In this example we search for a value of the biaxial strain in its plane. At that value, the maximum zone-centre phonon frequency without LO shift of MoS2 (single layer) should be 447 cm⁻¹, give or take 1 cm⁻¹. We use PBE in VASP 6.6.1 for every run. Keep in mind that only a few settings are available. They are -2.4, -1.2, 0, +1.2 and +2.4 %.

We begin at 0 %. The first run gives 459 cm⁻¹. We are too high. A single run cannot show the right direction. The second run, at −2.4 %, gives 469 cm⁻¹. A straight line through the two latest points crosses the target at roughly +2.9 %. So we go to +2.4 %, the nearest setting. This gives 447 cm⁻¹. That is what we wanted. The target of 447 cm⁻¹ is reached within the tolerance, and the search ends after three runs.